Task: search 11 crystals of space group Imm2 for a maximum zone-centre phonon frequency without LO shift of 537.64 cm⁻¹ within 20.00 cm⁻¹, running MACE-MPA-0 in MACE for one candidate at a time.

The table below lists the mean atomic mass of each candidate, known in advance.

| candidate | mean atomic mass (u) |
|---|---|
| TiNbVN3 | 39.0 |
| BaSrZr2O6 | 50.3 |
| CaRu2PbO6 | 54.5 |
| CaZn2TeS2 | 60.4 |
| Ga3In2As5 | 81.3 |
| Cr3MoN2 | 46.7 |
| Al4GaIn2P7 | 44.6 |
| NiCuRu | 74.4 |
| AlGa4As5 | 68.0 |
| Mg2Cd2SiGeO8 | 35.9 |
| HfAl2PbO6 | 53.6 |

Use the trend found earlier for crystals of space group Imm2: a higher mean atomic mass mostly means a lower maximum zone-centre phonon frequency without LO shift.

Candidate 1 is AlGa4As5, which gives 332.12 cm⁻¹. The result is below the target, so we move to a lower mean atomic mass and take HfAl2PbO6, at 53.6 u. Result: 732.73 cm⁻¹. Linear estimate from the last two results: a mean atomic mass of about 60.6 u. The closest remaining candidate is CaZn2TeS2, at 60.4 u. It gives 280.11 cm⁻¹. By a straight line through the last two points, the target needs a mean atomic mass near 56.5 u. CaRu2PbO6, with 54.5 u, is closest among the rest and yields 531.64 cm⁻¹. Its value matches 537.64 cm⁻¹ within the tolerance, so this is the crystal looked for.